At which biaxial strain in the (0001) plane does BiFeO3 (R3c) reach a mean nearest-neighbour distance of 2.0085 Å, within 0.0008 Å? This is determined by calculations with PBEsol in GPAW 26.7.0. The permitted settings are -3, -2, -1 and 0 %. No other values can be requested.

Starting value: 2.0189 Å at 0 %. The current value is too high. Since stretching a crystal usually moves its atoms apart, the next setting is −1 %, which gives 2.0133 Å. A linear estimate based on the last two runs gives −1.9 %. The closest available setting is −2 %. It yields 2.0081 Å. The result matches 2.0085 Å within the tolerance. The search ends after three runs.